The goal is to find the biaxial strain in the (0001) plane that brings the Drude plasma energy of PdTe2 (CdI2 type) to 5.74 eV, with a tolerance of 0.02 eV. Each run is a PBEsol calculation in Quantum ESPRESSO. Keep in mind that runs exist for -2.4, -1.2, 0, +1.2 and +2.4 % only.

The first run, at 0 %, gives 5.87 eV. This value is above the target. With only one point, the direction is not yet clear, so we try −2.4 % next and get 6.07 eV.

Fitting a straight line through the last two runs gives about +1.6 % for the target. The next run is therefore at +1.2 %, the nearest available setting, and gives 5.84 eV. A straight line through the last two runs reaches the target at about +2.8 %. The nearest available setting is +2.4 %, which gives 5.74 eV. This is within the tolerance, so the search ends here.